Among 12 crystals of two elements, one is sought whose elastic constant C33 lies within 20.0 GPa of 258.0 GPa. The elastic constant C33 is obtained candidate by candidate from PBEsol calculations in the unnamed plane-wave code. Values of the volume per atom from earlier calculations are given for each candidate in the table below.

```
candidate         volume per atom (Å³)
Zr3O2 (R-3c)                    14.004
TiO2 (P6_222)                   19.634
RuW (P4/mmm)                    14.544
NiSn2 (P-3m1)                   19.827
YIr5 (P6/mmm)                   16.944
LuAu2 (I4/mmm)                  19.278
Nb2P3 (P-6m2)                   16.386
Al2Pt (I4/mmm)                  14.941
NbW4 (R-3m)                     15.986
TiN (rock salt)                  9.288
AuSn (NiAs type)                22.554
NbGe2 (P6_222)                  15.872
```

In earlier results for crystals of two elements, those with a larger volume per atom have mostly shown a lower elastic constant C33. The search makes use of this.

Nb2P3 is taken first. Its elastic constant C33 is 432.0 GPa. With the result above the target, NiSn2 follows, having a volume per atom of 19.827 Å³, which is larger. Its result is 146.3 GPa. From the last two results, a linear estimate suggests a volume per atom of about 18.482 Å³. The remaining candidate nearest to this is LuAu2 (19.278 Å³), giving 246.2 GPa. That result is within the tolerance, and this crystal is therefore the one sought.